Dependence of the lattice parameter b of Mn2InB2 (Cmmm) on share of Mn replaced by V

This section finds the share of Mn replaced by V giving Mn2InB2 (Cmmm) a lattice parameter b of 12.4046 Å, within 0.0030 Å, using PBEsol calculations in VASP. The data set contains runs at 0, 25, 50 and 100 % and at no other settings.

The search starts at 0 %, which gives 12.4137 Å. Result of the first run, at an extreme setting: too high. Settings on one side are therefore excluded, and 25 % is run next. It gives 12.4054 Å. This is within the tolerance, and the search ends.